Finding the share of Ge replaced by Si at which VMoGe4 (Cmme) has a desired maximum zone-centre vibration frequency

Using the unnamed code with PBEsol, we searched for the share of Ge replaced by Si that brought the maximum zone-centre vibration frequency of VMoGe4 (Cmme) to 426 cm⁻¹, within a tolerance of 3 cm⁻¹. Only the settings 25, 50, 87.5 and 100 % were available for the calculations.

The first run, at 87.5 %, gave 418 cm⁻¹. The value so far was too low, so a second calculation was performed at 50 % to determine the direction. This gave 354 cm⁻¹.

The result moved further from the target, and the search turned to the other side, at 100 %, which gave 425 cm⁻¹. This value fell within the tolerance, so the search was concluded after three runs.